Step by step: reaching a chosen density in Rb2KNb3O9 (P3m1) by changing the pressure

We want to find the pressure at which Rb2KNb3O9 (P3m1) has a density of 5.436 g/cm³, allowing 0.020 g/cm³ either way. Each run is a calculation with PBEsol in VASP 6.6.1. Runs are available at 0, 3, 6 and 12 GPa and at no other settings.

We start at 0 GPa and get 5.303 g/cm³. The value so far is too low. We know that pressure raises the density, so the next setting to try is 3 GPa. It gives 5.430 g/cm³. This result is close enough to the target, so the search stops after two runs.